For Cd5TeSe2S2 (I-4m2), the aim is to locate the pressure at which the lattice parameter a equals 4.2751 Å within 0.0020 Å. The runs below were done with PBEsol in VASP. Calculations for this entry are available only at 0, 0.5, 1 and 2 GPa.

The opening run is made at 0.5 GPa and comes out at 4.2878 Å. So far the result is too high. It is known that pressure usually shortens the lattice parameters, so 1 GPa is the natural next step, and it gives 4.2761 Å. The result lies within the allowed deviation from the target, so the search ends after two runs.